At which strain along [001] under uniaxial stress does the minimum direct gap of SrTe (rock salt) reach 2.304 eV, within 0.005 eV? We answer this with LDA calculations in Elk 10.4.9. Before these calculations, all structures had been relaxed with PBEsol. Only the settings -3, -2, -1 and 0 % can be used.

The first run, at -3 %, gives 2.215 eV. The first run used a setting at one end of the range. Its result was too low. Only settings on one side remain, so the next run uses -2 %. It gives 2.245 eV. From a straight line through the last two points, the target lies at about 0.0 %. The run at 0 % gives 2.305 eV. This is within the tolerance, so the search ends.

Table of all runs, in the order carried out:

| strain (%) | minimum direct gap (eV) |
|---|---|
| -3 | 2.215 |
| -2 | 2.245 |
| 0 | 2.305 |